## InNi2 (P6_3/mmc): finding the pressure that gives a chosen change in volume per atom

For InNi2 (P6_3/mmc), the change in volume per atom depends on the pressure. Runs with PBEsol in VASP are used to find where it equals -2.229 %, within 0.200 %. Runs are possible at 2, 4, 6 and 8 GPa and at no other setting.

The search starts at 6 GPa, where the value is -3.433 %. The result lies below the target. A single run cannot reveal the trend, so the next run is at 8 GPa. The value there is -4.438 %. By a linear estimate, the target lies at about 3.6 GPa. The closest setting we can use is 4 GPa, which gives -2.360 %. This meets the target of -2.229 % within the tolerance. The search stops after three runs.